The task was to find a crystal with a volume per atom of 12.0 Å³, within 0.7 Å³, among 10 crystals that contain indium. Calculations used revPBE in the unnamed code, one crystal after another.

Each candidate came with a known mean atomic mass, shown below.

| candidate | structure | mean atomic mass (u) |
|---|---|---|
| TiInO3 | cubic perovskite | 42.1 |
| In2AsP | P-4m2 | 83.9 |
| In2SbP | P-4m2 | 95.6 |
| InTe | rock salt | 121.2 |
| InSn | CsCl type | 116.8 |
| InSn | Cmme | 116.8 |
| InSn | NiAs type | 116.8 |
| MgIn2SnO6 | P-6m2 | 46.9 |
| In2PN | P-4m2 | 68.7 |
| InN | rock salt | 64.4 |

Among crystals that contain indium, a higher mean atomic mass had mostly gone with a larger volume per atom in earlier results. We used this to choose.

The first candidate was InSn (NiAs type). Its volume per atom came out as 31.0 Å³.

That was too high. So a crystal with a lower mean atomic mass came next: MgIn2SnO6, with 46.9 u. It gave 13.4 Å³.

The result was above the target. We chose TiInO3, whose mean atomic mass was lower at 42.1 u. It gave 12.2 Å³.

This crystal met the target of 12.0 Å³. The search ended.